Matching a wanted Young's modulus within crystals of space group Pmm2

This search looks among 9 crystals of space group Pmm2 for one whose Young's modulus is 425.6 GPa within 10.0 GPa, calculating candidates one by one with MACE-MPA-0 in MACE 0.3.16.

Values of the volume per atom from earlier calculations are available for all candidates and appear in the table that follows.

```
candidate,volume per atom (Å³)
Fe5Ni4AgPt2,12.858
CrMoN2,9.098
TaNb3P4,15.513
NiCu5Sn2,14.115
TiCo2RuSi8,14.206
AgPt2IrMo4,15.416
CuAu2Pd3Sn2,17.120
Zr4Hf3In,22.784
TaWMo2P4,14.457
```

Previous results for crystals of space group Pmm2 suggest that their Young's modulus mostly falls as the volume per atom rises, being lower where the volume per atom is larger. This relation guided which candidates were tried.

The first candidate is AgPt2IrMo4, whose Young's modulus comes out as 282.3 GPa.

The value falls short of the target, so the next candidate has a smaller volume per atom. This is Fe5Ni4AgPt2, with 12.858 Å³, and it gives 204.1 GPa.

The result for Fe5Ni4AgPt2 runs against the rule of thumb and away from the target, indicating that the volume per atom does not fully determine it. The search proceeds. Since the result lies below the target, we turn to a crystal with a smaller volume per atom, namely CrMoN2 (9.098 Å³), which yields 424.8 GPa.

Since this result lies within the tolerance, the crystal is the one sought, and no further candidates were needed.